### Crystals that contain tin screened for a given minimum optical phonon frequency

A minimum optical phonon frequency of 46.6 cm⁻¹, within 3.0 cm⁻¹, is looked for among 12 crystals that contain tin. Candidates are calculated singly with PBEsol in VASP. From earlier calculations, the following values of bulk modulus are available for the candidates:

```json
[
  {"candidate": "GeSnO4", "structure": "I4_1/a", "bulk modulus (GPa)": 190.3},
  {"candidate": "SnC", "structure": "wurtzite", "bulk modulus (GPa)": 135.2},
  {"candidate": "Sr4TiSnO8", "structure": "C2/m", "bulk modulus (GPa)": 127.9},
  {"candidate": "GeSn2C", "structure": "Pmm2", "bulk modulus (GPa)": 72.9},
  {"candidate": "ScNi2Sn", "structure": "Heusler", "bulk modulus (GPa)": 143.8},
  {"candidate": "SrSnO3", "structure": "cubic perovskite", "bulk modulus (GPa)": 156.8},
  {"candidate": "HfSnTe4", "structure": "I-4", "bulk modulus (GPa)": 14.9},
  {"candidate": "MgHgSn2As4", "structure": "I-4", "bulk modulus (GPa)": 53.0},
  {"candidate": "Si5Sn2C", "structure": "P-42m", "bulk modulus (GPa)": 85.2},
  {"candidate": "Si3Ge5Sn2", "structure": "I-4m2", "bulk modulus (GPa)": 67.9},
  {"candidate": "SiGe2SnO8", "structure": "C2", "bulk modulus (GPa)": 14.1},
  {"candidate": "Rb2HgSnTe4", "structure": "I-42m", "bulk modulus (GPa)": 17.4}
]
```

The candidates were chosen with the help of a trend seen in earlier results for crystals that contain tin: where the bulk modulus is higher, the minimum optical phonon frequency is mostly higher as well.

1. The search is started with SnC. Its minimum optical phonon frequency is found to be 97.3 cm⁻¹.
2. Too high a value is found, so the search moves to a lower bulk modulus. For Rb2HgSnTe4, with 17.4 GPa, 26.9 cm⁻¹ is obtained.
3. Fitting a straight line to the last two results gives a bulk modulus of about 50.4 GPa. So MgHgSn2As4 is next, at 53.0 GPa. Its result is 34.1 cm⁻¹.
4. Following a straight line through the last two results, a bulk modulus of about 114.8 GPa should fit. Sr4TiSnO8, with 127.9 GPa, is the nearest remaining and gives 61.1 cm⁻¹.
5. The linear estimate from the last two results is a bulk modulus of about 87.7 GPa. The remaining candidate nearest to that is Si5Sn2C, at 85.2 GPa, and it gave 44.6 cm⁻¹.

This crystal is therefore the one that was sought, and the search ends after five runs.